**Tuning the minimum direct gap of CaMg2Sb2 (P-3m1) by biaxial strain in the (0001) plane**

The aim was to find the biaxial strain in the (0001) plane at which the minimum direct gap of CaMg2Sb2 (P-3m1) reached 0.91 eV, within 0.03 eV. This was done with LDA calculations in FLEUR. Relaxation of the crystal structures had been carried out beforehand with PBEsol. Runs were possible at 0, +1, +2 and +3 % and at no intermediate or further settings.

Starting at 0 %, the first result was 1.32 eV.

At the outermost setting the value was too high. This left the settings on one side only, and of these +2 % was taken next. It gave 0.92 eV.

This met the target within the tolerance, which concluded the search.